This search looks for the pressure at which the minimum direct gap of Sr2TiSnO6 (P4/mmm) hits 3.156 eV to within 0.010 eV, using LDA as implemented in VASP 6.6.1. The setup allows runs at 0, 4, 8 and 16 GPa and at nothing in between.

Starting point: 0 GPa, which gives 3.086 eV.

With the first run at an end of the range and its value too low, there is just one side left to search. Next in line is 4 GPa, giving 3.163 eV. That meets the target of 3.156 eV within the tolerance, so no further runs are needed.